## Screening of crystals of three elements for mean nearest-neighbour distance

The task is to identify which of 13 crystals of three elements has a mean nearest-neighbour distance of 2.7313 Å, within 0.0300 Å. The mean nearest-neighbour distance is calculated for one candidate at a time with PET-MAD-S 1.6 in UPET.

The mean atomic mass of each candidate is already known and is listed below.

| candidate | mean atomic mass (u) |
|---|---|
| Na3Ag5Se4 (P-43m) | 77 |
| V2NO (P4/mmm) | 33 |
| ScZnPd (Cmcm) | 72 |
| AlSbO4 (P3_121) | 35 |
| Si2GeC (Cm) | 35 |
| LaYN2 (P4/mmm) | 64 |
| K4Br3Cl (Pm-3m) | 54 |
| AlGa5P6 (P3m1) | 47 |
| RbWO3 (cubic perovskite) | 63 |
| LaRu2As2 (I4/mmm) | 98 |
| TiTeO4 (Cmmm) | 40 |
| Nb2AsP (Cc) | 73 |
| TaPbSe2 (P-6m2) | 137 |

Previous results for crystals of three elements suggest that a higher mean atomic mass is mostly accompanied by a larger mean nearest-neighbour distance. The next candidate is chosen on this basis.

1. The initial candidate is LaRu2As2, which gives 2.6011 Å.
2. The result lies below the target, so TaPbSe2 is taken next because of its higher mean atomic mass of 137 u. It gives 2.7140 Å.

The crystal sought has thus been found after two runs.